Using PET-MAD-S 1.6 in UPET 0.3.1, we go through 8 crystals of space group Cm one at a time, looking for a density of 5.5 g/cm³ within 0.1 g/cm³.

Here are the candidates with their known mean atomic mass:

| candidate | mean atomic mass (u) |
|---|---|
| ZrHf | 134.9 |
| Cd6TeSe5 | 99.7 |
| Zn3Hg3Te4Se2 | 122.2 |
| AlB5N6 | 13.8 |
| Al8As5P3 | 42.7 |
| Al2GaIn3Sb3As3 | 88.2 |
| Ge2Bi2S5 | 80.4 |
| Ge7Sn | 78.4 |

We can use a trend from earlier results. For crystals of space group Cm, the density is mostly higher where the mean atomic mass is higher.

The first candidate is Ge2Bi2S5, and its density comes out as 5.1 g/cm³. The value is too low. Going to a higher mean atomic mass, the next candidate is Al2GaIn3Sb3As3 at 88.2 u, giving 5.1 g/cm³. Too low, so we move to a higher mean atomic mass and try Cd6TeSe5 (99.7 u), which gives 5.5 g/cm³. So this is the crystal we wanted, and the search ends here.